We sought the share of Si replaced by Ge at which the density of SiO2 (rutile) reaches 5.81 g/cm³, within 0.10 g/cm³, using LDA calculations in VASP 6.6.1. Runs can be carried out only at 0, 25, 50, 75 and 100 %, with no intermediate settings.

A first calculation at 25 % gives a value of 4.88 g/cm³. As the value falls short of the target and one run alone gives no indication of direction, we tried 50 % next and obtained 5.39 g/cm³. The linear estimate based on the last two runs is about 71 %, and the closest setting that can be used, 75 %, gives 5.87 g/cm³. This value is within the tolerance, so the search ends after three runs.